The aim is to identify, from 11 mercury-doped crystals, a crystal whose substitution energy equals 2.93 eV with a tolerance of 0.20 eV. Candidates are calculated one after another with PBEsol in VASP. The candidates are listed below together with their change in volume per atom, as obtained in earlier calculations.

```
candidate  crystal structure                      defect  change in volume (%)
Al5Co2              P6_3/mmc  Hg-doped, cell of 28 atoms                 2.422
GaCuSn2O6                 R3  Hg-doped, cell of 40 atoms                 1.986
InCu3O2                 R-3m  Hg-doped, cell of 24 atoms                 0.556
SrCdPI                  Pmm2  Hg-doped, cell of 32 atoms                 0.434
GaAgSeS                  P-4  Hg-doped, cell of 32 atoms                 1.596
AlInP2                   R3m  Hg-doped, cell of 28 atoms                -0.386
AlGaO3                   R-3  Hg-doped, cell of 40 atoms                 2.844
AlGa2N3               Cmc2_1  Hg-doped, cell of 24 atoms                 4.245
K2NaGaAs2               C2/c  Hg-doped, cell of 24 atoms                 1.423
Ti3Al8Mo                Imm2  Hg-doped, cell of 24 atoms                 1.346
Al2GaAsP2               P3m1  Hg-doped, cell of 24 atoms                 1.328
```

For mercury-doped crystals, earlier data suggest that the substitution energy is mostly higher where the change in volume per atom is larger, which is used to direct the search.

For the first candidate, Hg-doped InCu3O2, the calculated substitution energy is 0.38 eV. With the value too low, a larger change in volume per atom is sought, and Hg-doped GaCuSn2O6 (1.986 %) is selected. It returns 3.46 eV. From a linear estimate through the last two points, the target should lie at a change in volume per atom of approximately 1.740 %. We therefore calculate Hg-doped GaAgSeS (1.596 %), the nearest remaining candidate, obtaining 2.12 eV. The search concludes without identifying a suitable crystal. The data gathered so far, together with the search criterion, place the required change in volume per atom in the range 1.596 % to 1.986 %, yet no candidate still awaiting calculation lies in this range. The nearest value, 3.46 eV, belongs to Hg-doped GaCuSn2O6.